Searching crystals that contain oxygen for a given elastic constant C11

Among 13 crystals that contain oxygen, we look for one with an elastic constant C11 within 8.00 GPa of 577.35 GPa. Calculations with MACE-MPA-0 in MACE 0.3.16 are run for one candidate at a time. For each candidate the formation energy is already known from earlier calculations:

| candidate | structure | formation energy (eV/atom) |
|---|---|---|
| ZrNbO4 | P-4m2 | -2.952 |
| TiNbSiGeO8 | I-4m2 | -2.542 |
| YScTi2O6 | P-3m1 | -3.303 |
| HfO2 | fluorite | -3.661 |
| HfZnCu2O4 | P-3m1 | -1.615 |
| LaAsO4 | I4_1/amd | -2.560 |
| SnPbBi2O6 | R-3 | -1.431 |
| Ca2AlAuO4 | P4/mmm | -1.993 |
| Sr2TiO4 | I4/mmm | -3.191 |
| Li2TaSbO6 | R-3 | -2.331 |
| LaSc2AlO6 | P-3m1 | -3.220 |
| LaAgTeO | P3m1 | -1.573 |
| AlNO4 | I-4 | -1.169 |

In crystals that contain oxygen, as earlier results show, the elastic constant C11 is mostly lower where the formation energy is higher. This points to which candidate to take.

First, SnPbBi2O6 is calculated. The result is 128.37 GPa. Since the value is too low, we choose HfO2, whose formation energy is lower, at -3.661 eV/atom. Its result is 581.60 GPa. With 581.60 GPa, HfO2 meets the target. In all, two runs were needed.